This search looks for a band gap of 1.84 eV, within 0.10 eV, among 11 crystals of two elements, calculating one candidate at a time with BLYP+D3(BJ) in SIESTA 5.4.2.

The mean nearest-neighbour distance of every candidate is known from earlier calculations:

\begin{tabular}{lrr}
\hline
candidate & structure & mean nearest-neighbour distance (Å) \\
\hline
Al2O3 & R-3c & 1.862 \\
HgTe & zinc blende & 2.813 \\
CdTe & P6\_222 & 2.840 \\
HgSe & zinc blende & 2.661 \\
AlP & zinc blende & 2.370 \\
ZnTe & P6\_222 & 2.668 \\
HgS & zinc blende & 2.558 \\
Ba2Si & antifluorite & 3.440 \\
NaN3 & R-3m & 1.527 \\
MgTe & rock salt & 2.934 \\
ZnSe & zinc blende & 2.466 \\
\hline
\end{tabular}

Within crystals of two elements, earlier results indicate that the band gap is mostly smaller where the mean nearest-neighbour distance is larger. This guides which candidate comes next.

1. First calculated is HgTe: 0.00 eV.
2. This is too low, so the next candidate has a smaller mean nearest-neighbour distance: AlP, at 2.370 Å. It gives 1.81 eV.

The search ends here. This crystal meets the target of 1.84 eV.